The aim is to find the biaxial strain in the (100) plane that brings the volume per atom of TiTaSiGe (Pmmn) to 16.16 Å³ within 0.03 Å³. We calculate this with PBE in CP2K. We compute this quantity only at -1.2, 0, +1.2 and +2.4 %.

Starting at 0 %, we obtain a value of 15.93 Å³. Because stretching a crystal usually gives it more volume and the present value is too low, we choose +1.2 % as the next setting. It gives 16.14 Å³. This result lies within the tolerance, and the search ends.